For Mg3AsP (Cmme), the aim was to find the strain along [001] under uniaxial stress at which the uniaxial stress reaches 2.045 GPa, to within 0.200 GPa. The calculations were made with PBEsol in VASP. The calculations can only be carried out at -2.4, -1.2, +1.2 and +2.4 %, so the answer is limited to these settings.

At -2.4 %, the first calculation gave -2.099 GPa. With the result too low, I relied on the fact that more stretching needs more tensile stress. That points towards +1.2 %, which gave 1.034 GPa.

The last two runs, joined by a straight line, suggest about +2.4 %. At +2.4 %, the nearest setting available, the result was 2.055 GPa. As this is within the tolerance, no further runs were needed. The search took three runs in total.